**Finding the pressure that gives Rb5ICl4 (P4/mmm) a chosen density**

For Rb5ICl4 (P4/mmm), the density is to reach 3.178 g/cm³, within 0.020 g/cm³. The pressure needed for this is found with MACE-MPA-0 calculations in MACE. Runs are available only at 0, 0.5, 1 and 1.5 GPa.

At 0 GPa, the first run gives 2.942 g/cm³. The next run uses 0.5 GPa and gives 3.068 g/cm³. This choice follows from the last result, which was too low, and from the fact that pressure raises the density. A straight line through the last two runs reaches the target at about 0.94 GPa. The nearest setting available is 1 GPa. It gives 3.179 g/cm³. With this, the target is reached. Three runs were needed in total.